# The volume per atom of crystals that contain germanium and the search for a target value

The question in this part is which of 9 crystals that contain germanium has a volume per atom of 12.039 Å³, within 0.200 Å³, where the volume per atom is calculated for one candidate at a time with SevenNet-l3i5 in SevenNet 0.13.0. Each candidate is listed below together with its mean atomic mass, which was known in advance.

```json
[
  {"candidate": "W3Si5Ge (Fmm2)", "mean atomic mass (u)": 85},
  {"candidate": "NiRuGe2 (P2_1)", "mean atomic mass (u)": 76},
  {"candidate": "Hf2SiGeO8 (C222)", "mean atomic mass (u)": 49},
  {"candidate": "Hf2GeSnO8 (Imm2)", "mean atomic mass (u)": 56},
  {"candidate": "CoNiGe4 (R-3m)", "mean atomic mass (u)": 68},
  {"candidate": "Hf2SiGeO8 (Cmm2)", "mean atomic mass (u)": 49},
  {"candidate": "Mg4SiGeO8 (P3m1)", "mean atomic mass (u)": 23},
  {"candidate": "GeSnTe2 (P2/m)", "mean atomic mass (u)": 112},
  {"candidate": "TiNiGe (half-Heusler)", "mean atomic mass (u)": 60}
]
```

Since earlier results for crystals that contain germanium show that a higher mean atomic mass generally comes with a larger volume per atom, this was used as a guide in the search.

The first calculation was done for W3Si5Ge, and the result is 13.996 Å³.

The result is too high, which points to a lower mean atomic mass. The next candidate is therefore NiRuGe2, with a mean atomic mass of 76 u, and it gives 13.966 Å³.

The value is above the target, so the search moves to a candidate with a lower mean atomic mass. This is CoNiGe4, whose mean atomic mass is 68 u, and it gives 14.956 Å³.

This does not fit the rule of thumb, since the result for CoNiGe4 is further from the target, which means that more than the mean atomic mass is involved, and the search continues. Since the result is too high, I chose a crystal with a lower mean atomic mass next, namely Hf2GeSnO8 (56 u), and it gives 11.969 Å³.

That is within the tolerance, which identifies this crystal as the one being searched for.